A search of crystals of space group Pmma for a given longitudinal speed of sound

We look for a longitudinal speed of sound of 5.510 km/s, within 0.100 km/s, among 14 crystals of space group Pmma. Each candidate gets its own PET-OMat-S calculation in UPET 0.3.1. Already known for all candidates is the mean atomic mass, listed here:

```
candidate    mean atomic mass (u)
TaNbCN                         75
ZrTiGe2                        71
RhW                           143
FeRuSi4                        45
CoNiP2                         45
NbPdSi2                        64
FeCoB2                         34
SrCa                           64
Si4GeSn                        51
NbVW2Si4Ge4                    76
IrW                           188
TaNbN2                         75
ZrPtSi2                        86
RhIrW2                        166
```

We rely on a trend seen in crystals of space group Pmma. There, the longitudinal speed of sound is mostly lower when the mean atomic mass is higher. The trend applies only to crystals of space group Pmma.

1. RhIrW2 is calculated first and gives 5.210 km/s.
2. The result is below the target, so we pick a crystal with a lower mean atomic mass. This is RhW, with 143 u. It yields 5.325 km/s.
3. Since the result is too low, the next choice is ZrPtSi2, with a lower mean atomic mass of 86 u. The calculation gives 4.909 km/s.
4. ZrPtSi2 does not follow the rule of thumb. Its result lies further from the target. The mean atomic mass is clearly not the only factor, and the search goes on. Since the result is too low, the next choice is NbPdSi2, with a lower mean atomic mass of 64 u. The calculation gives 5.473 km/s.

This crystal meets the target. No further candidates are needed.